Adjusting the biaxial strain in the (001) plane to set the in-plane stress of V3B2 (P4/mbm)

At which biaxial strain in the (001) plane does the in-plane stress of V3B2 (P4/mbm) reach 7.106 GPa, within 0.800 GPa? We answer this with a series of PBEsol calculations in VASP. Only the settings -1.6, -0.8, +0.8 and +1.6 % were available for the calculations, and any answer must be drawn from them.

A first calculation at −0.8 % gives −4.945 GPa. The value so far was too low. Because more stretching needs more tensile stress, the next run used +1.6 %, which gave 8.668 GPa. The target lies between the results at −0.8 % and +1.6 %, so the next run is at +0.8 %, between the two. It gives 4.502 GPa. Although the results for the adjacent settings +0.8 % and +1.6 % enclose the target of 7.106 GPa, both lie outside the tolerance, so the search found no suitable setting. The closest is +1.6 %, with 8.668 GPa, and a straight-line estimate puts the crossing at about +1.30 %.